**A target surface energy among films with (010) faces that contain molybdenum**

To find which of 14 films with (010) faces that contain molybdenum reaches a surface energy of 3.012 J/m² within 0.050 J/m², calculations with PBEsol in VASP are made candidate by candidate.

Listed below is the mean nearest-neighbour distance of each candidate, taken from earlier calculations.

| candidate | crystal structure | film | mean nearest-neighbour distance (Å) |
|---|---|---|---|
| WMo(010) | Cmmm | 4.4 Å | 2.57 |
| HfMoP2(010) | Imm2 | 8.6 Å | 2.46 |
| VMo3(010) | Cmmm | 4.4 Å | 2.52 |
| WMo2Si6(010) | Immm | 7.8 Å | 2.53 |
| NbW2MoSi8(010) | Cmmm | 11.9 Å | 2.55 |
| TaW2Mo(010) | Cmm2 | 11.3 Å | 2.71 |
| ZrMo2N3(010) | Cmc2_1 | 22.5 Å | 2.15 |
| ZrMoP2(010) | Imm2 | 3.4 Å | 2.42 |
| Ti2Mo2CN(010) | Imm2 | 8.4 Å | 2.02 |
| ZrIr2MoSi2(010) | Pmc2_1 | 21.7 Å | 2.47 |
| Ti2TaMo3(010) | Cmmm | 6.9 Å | 2.67 |
| MoP2(010) | Cmc2_1 | 22.3 Å | 2.26 |
| TiNbMo2(010) | Imm2 | 6.6 Å | 2.64 |
| Ta2WMo(010) | Immm | 6.9 Å | 2.72 |

Among films with (010) faces that contain molybdenum, a larger mean nearest-neighbour distance has mostly gone with a higher surface energy in earlier results, and this guides the search.

1. Calculated first, WMo2Si6(010) gives 2.650 J/m².
2. Next, because the value is too low, comes Ti2TaMo3(010), whose mean nearest-neighbour distance of 2.67 Å is larger. Its result is 2.560 J/m².
3. With Ti2TaMo3(010), the result moved further from the target, against the guide, so the mean nearest-neighbour distance alone does not settle the matter. The search goes on. Since the result is too low, the next candidate has a larger mean nearest-neighbour distance. This is Ta2WMo(010), at 2.72 Å, and it gives 2.996 J/m².

Since this is within the tolerance of the target value, this crystal is the one that was looked for, found after three runs.